The goal is to find the share of Sn replaced by Hf at which the band gap for Si2GeSn3N8 (Pm) comes to 1.36 eV, within 0.01 eV. I ran PBEsol calculations in GPAW 26.7.0 at several settings. Keep in mind that runs are only possible at 0, 33.3, 66.7 and 100 %, so the answer has to be one of those settings.

The first setting tried is 100 %, which gives 2.08 eV.

Since the first run used an extreme setting and its value was too high, the search can only move one way from there. The next run, with 66.7 %, gave 1.93 eV.

The value moved towards the target without reaching it, so 33.3 %, further along, is next. It comes out at 1.36 eV.

Good enough, as it's inside the tolerance, and the search ends there.